**Matching a target work function within films with (001) faces that contain sulfur**

The task is to find, among 12 films with (001) faces that contain sulfur, one with a work function of 2.2 eV within 0.1 eV. Each candidate is calculated in turn with PBE in VASP 6.6.1.

Known mean nearest-neighbour distances of the candidates, from earlier calculations, are listed below.

| candidate | crystal structure | film | mean nearest-neighbour distance (Å) |
|---|---|---|---|
| Ru2Sb2TeS(001) | P2_1 | 12.0 Å | 2.4659 |
| NbPS(001) | Immm | 18.0 Å | 2.4661 |
| Pb3Se2S(001) | Immm | 6.5 Å | 2.9748 |
| EuS(001) | rock salt | 5.8 Å | 2.8688 |
| CuS(001) | Cmcm | 5.5 Å | 2.2075 |
| CoMo2S4(001) | C2/m | 16.1 Å | 2.2822 |
| YS(001) | rock salt | 11.1 Å | 2.7343 |
| NdS(001) | rock salt | 5.8 Å | 2.8547 |
| NiS2(001) | Pnma | 5.5 Å | 2.1642 |
| CuS2(001) | Pa-3 | 8.7 Å | 2.1647 |
| Ni2AsPS2(001) | P2_1 | 11.3 Å | 2.2447 |
| PdSbS(001) | P2_13 | 9.4 Å | 2.4899 |

Since earlier results for films with (001) faces that contain sulfur mostly pair a larger mean nearest-neighbour distance with a smaller work function, this trend directs the search. The search begins with CuS(001), which gives 4.9 eV. The result lies above the target, so EuS(001), whose mean nearest-neighbour distance is larger at 2.8688 Å, is tried. It gives 2.3 eV. That matches the target of 2.2 eV, and the search stops after two runs.